At what thickness of a hydrogen-capped film with (110) faces does the band gap of Ge (diamond) come to 1.21 eV (within 0.06 eV)? To find out, we ran rSCAN calculations in GPAW. All geometries were relaxed with PBEsol beforehand. The available settings are 4, 6, 8 and 10 Å, and no others can be run.

Starting at 6 Å, we get 1.45 eV.
The value is too high, but one run does not show the direction. We try 8 Å next and get 1.21 eV.
With that, the result is inside the tolerance and no further runs are needed.